# Finding a target density of states near the Fermi level among crystals of four elements

Goal: which of 12 crystals of four elements has a density of states near the Fermi level of 0.492 states/eV per atom, within 0.020 states/eV per atom? Density of states near the Fermi level calculated one candidate at a time, with revTPSS in VASP. Relaxation was done separately, with rev-vdW-DF2. Known mean atomic mass for each candidate:

| candidate | mean atomic mass (u) |
|---|---|
| AlBPN (P3m1) | 20.7 |
| TiAlSb2O6 (Pmm2) | 41.4 |
| Cd4SnTe4S (R3m) | 111.1 |
| TaWTe3S (P3m1) | 129.9 |
| TaWTe2Se2 (P-6m2) | 129.7 |
| Ni2SI2O (Pmm2) | 69.9 |
| Ni2SBr2O (Pmm2) | 54.2 |
| Si4Ge4PbC (R3m) | 62.2 |
| GaGe2SbTe5 (P3m1) | 108.3 |
| InBPN (P3m1) | 42.7 |
| InB3P2N2 (P3m1) | 29.7 |
| TiMoSnTe6 (Cm) | 114.2 |

Among crystals of four elements, earlier results link a higher mean atomic mass to a higher density of states near the Fermi level in most cases. The choice follows this.

Run 1 is AlBPN. Its density of states near the Fermi level comes out at 0.124 states/eV per atom.

Under target, so higher mean atomic mass next. Candidate GaGe2SbTe5, mean atomic mass 108.3 u. Result: 0.253 states/eV per atom.

Too low a result points to a higher mean atomic mass, and TaWTe3S, at 129.9 u, is calculated next, yielding 0.738 states/eV per atom.

Linear estimate for mean atomic mass: 118.9 u. TiMoSnTe6 is closest among those left, with 114.2 u. Value 0.495 states/eV per atom.

That matches the target of 0.492 states/eV per atom. This is the crystal we looked for.